### Looking for the right substitution energy among point defects in crystals that contain indium

We have 13 point defects in crystals that contain indium and want the one with a substitution energy of 4.0 eV, allowing 0.3 eV. The substitution energy is calculated with PBEsol in the unnamed code for one candidate at a time. We start from the change in volume per atom of each candidate, which earlier calculations provide. The values are collected below.

| candidate | crystal structure | defect | change in volume (%) |
|---|---|---|---|
| Sc3InN2 | P6_3/mmc | As-doped, cell of 36 atoms | 3.598 |
| In2Si2O7 | C2/m | Fe-doped, cell of 44 atoms | 1.093 |
| ZnIn2SnAs4 | I-42m | Cd-doped, cell of 32 atoms | 1.420 |
| In4SbAs2P | P3m1 | Sn-doped, cell of 32 atoms | 1.733 |
| YScInN3 | I4mm | Si-doped, cell of 30 atoms | 6.165 |
| InGaZnO4 | R3m | Cd-doped, cell of 28 atoms | 2.816 |
| Mg2InSbN4 | Pmn2_1 | Ge-doped, cell of 32 atoms | -1.560 |
| Sc3Ga2InN6 | Cm | Zn-doped, cell of 24 atoms | 0.491 |
| La2Al3In | Pmm2 | Hg-doped, cell of 24 atoms | 0.655 |
| In2AsN | R3m | Hg-doped, cell of 28 atoms | -0.132 |
| Al4GaInN6 | Cm | O-doped, cell of 48 atoms | 0.791 |
| In3Pd2 | P-3m1 | Cd-doped, cell of 30 atoms | -0.079 |
| AlGa2InO6 | R3 | Hg-doped, cell of 40 atoms | 3.000 |

For point defects in crystals that contain indium, a larger change in volume per atom mostly goes with a higher substitution energy, according to earlier results. This helps us decide which candidate to try.

Our first run is for O-doped Al4GaInN6, which gives -0.7 eV. We need a higher result, which points to a larger change in volume per atom. As-doped Sc3InN2, with 3.598 %, gives 3.3 eV. The result is below the target. We therefore pick a crystal with a larger change in volume per atom, Si-doped YScInN3 (6.165 %), and get 4.1 eV. The result is within the tolerance, and this crystal is the one the search was after.